We search for the share of Se replaced by S that gives Bi2Se3 (R-3m) a lattice parameter b of 4.066 Å within 0.007 Å. The lattice parameter b is calculated with vdW-DF-C09 in SIESTA 5.4.2. Only the settings 0, 16.7, 50, 83.3 and 100 % are available for calculation.

Starting at 0 %, the result is 4.179 Å.

A value that is too high at the end of the range leaves only one direction open. This was the case for the first run. The next run used 50 %. The calculation gave 4.110 Å.

A straight line through the last two runs reaches the target at about 82 %. The nearest available setting is 83.3 %, which gives 4.064 Å.

The target is met within the tolerance. The search ends with this run.

The runs described above are summarized below in the order in which they were performed.

```
share replaced (%)  b (Å)
0                   4.179
50                  4.110
83.3                4.064
```